The question here is at which pressure the lattice parameter a of Ba2LaRuO6 (R-3) reaches 6.0199 Å, within 0.0060 Å. Calculations with PET-OMat-S+D3(BJ) in UPET answer it. Since the calculations can only be done at 0, 2.5, 5 and 10 GPa, the question really comes down to which of these settings gets closest.

The first run, at 0 GPa, gives 6.0900 Å. The current result is too high, and pressure usually shortens the lattice parameters. Putting those two together, the next setting to try was 5 GPa. It gave 6.0237 Å. So 5 GPa does it, with 6.0237 Å against a target of 6.0199 Å. In total the search needed two runs.